Runs with PET-OMAD-S in UPET 0.3.1 search for the strain along [1-100] under uniaxial stress that brings the transverse strain of LaPt5 (P6/mmm) to 0.279 %, within 0.050 %. Runs are possible only at -1.6, -0.8, +0.8 and +1.6 %.

A first calculation at +1.6 % returns -0.499 %.

The value so far is too low. Since a crystal that is stretched in one direction usually shrinks across it, the next setting is -0.8 %. It gives 0.266 %.

This lies within the tolerance. Done in two runs.